Which of 12 crystals that contain cadmium reaches a mean nearest-neighbour distance of 2.6899 Å? A deviation of up to 0.0300 Å is accepted. The candidates are calculated one after the other, using PBE in VASP.

The table lists the known mean atomic mass of each candidate.

```
candidate,structure,mean atomic mass (u)
Cd2HgS3,Imm2,86.93
Cd7Te5Se2,R3m,113.06
CdCu2GeTe4,I-4,102.82
Mg2ZnCdO4,Imm2,36.30
Ca3CdC4O12,P-1,23.63
Cd2PdPt,C2/m,131.58
Cd3Te2S,Cm,104.08
CdHgSb2S4Cl2,Pmn2_1,75.57
CdAgIrSn,P2_1,132.80
Zn3CdTe2Se2,Fmm2,90.21
CdF2,fluorite,50.14
Cd3Br2Cl2F2,Fmmm,67.33
```

Among crystals that contain cadmium, a higher mean atomic mass mostly goes with a larger mean nearest-neighbour distance. Earlier results show this. The search uses it as a guide.

First, CdHgSb2S4Cl2 is tried. Its mean nearest-neighbour distance is 2.5409 Å. Too low. The next pick is Zn3CdTe2Se2, whose mean atomic mass is higher, at 90.21 u. It gives 2.5762 Å. The value lies below the target. So the next candidate should have a higher mean atomic mass. CdCu2GeTe4 is chosen, at 102.82 u. Its result is 2.6343 Å. A straight line through the last two results puts the target at a mean atomic mass of about 114.89 u. Among those left, Cd7Te5Se2 comes nearest, at 113.06 u. It gives 2.7862 Å. By a straight line through the last two points, the target needs a mean atomic mass of about 106.57 u. Of the remaining crystals, Cd3Te2S is closest with 104.08 u. It yields 2.6921 Å. The tolerance is met. This crystal is the result of the search.